Here the task is to find the shear strain between [11-20] and [1-100] that brings the mean nearest-neighbour distance of BN (P6_3/mmc) to 1.4267 Å, with a tolerance of 0.0010 Å. The runs are done with rev-vdW-DF2 in Quantum ESPRESSO 7.5. Runs are possible at 0, +2.25, +4.5 and +6.75 %, and at no other settings.

I begin at 0 %, which gives 1.4507 Å.

My first run used a setting at one end of the range, and the value came out too high. That leaves settings on one side only, so I try +2.25 % next, which gives 1.4424 Å.

If the value changed linearly, the target would be reached at about +6.5 %. The closest available setting is +6.75 %. It gives 1.4264 Å.

This is close enough to the target of 1.4267 Å, and the search ends after three runs.